# Finding the biaxial strain in the (0001) plane that gives Si8GeSn (R3m) a chosen volume per atom

For Si8GeSn (R3m), we look for the biaxial strain in the (0001) plane at which the volume per atom comes to 22.1 Å³, within 0.1 Å³. Each run is a calculation with PBEsol in VASP 6.6.1. Calculations are available only at the following settings: -0.75, 0, +0.75 and +1.5 %.

The search begins at -0.75 %, where the result is 21.4 Å³. The value so far is too low. Since stretching a crystal usually gives it more volume, the next setting should lie on the side this indicates, so we try 0 %. It gives 21.6 Å³. If we draw a straight line through the last two results, it meets the target near +1.87 %. We run at +1.5 %, the closest setting available, and obtain 22.1 Å³. The result lies within the tolerance, so no further runs are needed.